For BaSnO3 (cubic perovskite), which share of Ba replaced by Sr gives a density of 6.10 g/cm³? Within 0.04 g/cm³ is close enough. Calculations with MACE-MPA-0 in MACE will tell. Bear in mind that the runs are limited to 0, 33.3, 66.7 and 100 %.

We start at 0 %. The result is 6.89 g/cm³.

Starting at an extreme setting gave a value that was too high. Only one direction is now open. The next run uses 33.3 % and returns 6.63 g/cm³.

Right direction, too small a step. The next run is at 66.7 %, further on, and gives 6.36 g/cm³.

Fit a straight line to the last two points. It meets the target at about 99 %. So the next run is at 100 %, the nearest setting, and gives 6.09 g/cm³.

That lies within the tolerance. The search is complete after four runs.